Search among crystals that contain gallium for a given band gap

Which of 13 crystals that contain gallium has a band gap of 0.66 eV, within 0.09 eV? Runs with LDA in GPAW test one candidate at a time. These calculations start from structures relaxed with another method, PBE.

The candidates, with their known mean atomic mass:

| candidate | structure | mean atomic mass (u) |
|---|---|---|
| Li3GaMo2As2O14 | P-1 | 30 |
| GaHO2 | P2_13 | 26 |
| Sc2GaInCd2C4 | I-42m | 55 |
| SrZn2Ga2 | Imm2 | 72 |
| GaIr2Sb | P-6m2 | 144 |
| Ga6P5N | C222 | 49 |
| AlGaIn2P4 | Pmm2 | 56 |
| Ga4Tl4Te6SeS | Amm2 | 123 |
| MgCr6Al2GaAs3 | P-6m2 | 53 |
| Ga2Pt3Sb2 | C2/m | 138 |
| GaCuAsBr | I2_12_12_1 | 72 |
| Ga2Ag2SeS3 | C2 | 66 |
| GaInNi2Cu2 | P-6m2 | 72 |

Guide for the search: in earlier results for crystals that contain gallium, the band gap is mostly smaller where the mean atomic mass is higher.

The search starts with GaIr2Sb. Result: 0.00 eV.

Below the target. Next candidate: Ga4Tl4Te6SeS, with a lower mean atomic mass of 123 u. Result: 0.43 eV.

The result is too low. Next is a crystal with a lower mean atomic mass: SrZn2Ga2, with 72 u. It gives 0.00 eV.

The result of SrZn2Ga2 contradicts the rule of thumb. It lies further from the target. The mean atomic mass is not the only factor. The search goes on. As the result falls short of the target, the next candidate has a lower mean atomic mass. This is Ga6P5N, at 49 u, which gives 0.67 eV.

The result is within the tolerance. This crystal is the answer. The search took four runs.